ScGa2InO6 (R3): finding the biaxial strain in the (0001) plane that gives a wanted band gap

The question is which biaxial strain in the (0001) plane gives ScGa2InO6 (R3) a band gap of 2.50 eV, within 0.01 eV. It was answered by calculations with PBEsol in GPAW. Be aware that the structures were not relaxed with the same method. The relaxation was done earlier with PBE. Calculations are available only at the following settings: 0, +0.8, +1.6 and +2.4 %.

The first run, at +1.6 %, gives 2.33 eV. Too low so far, and one point is not enough to choose a direction. The second run, at 0 %, gives 2.50 eV. That is close enough to the target of 2.50 eV, and the search ends.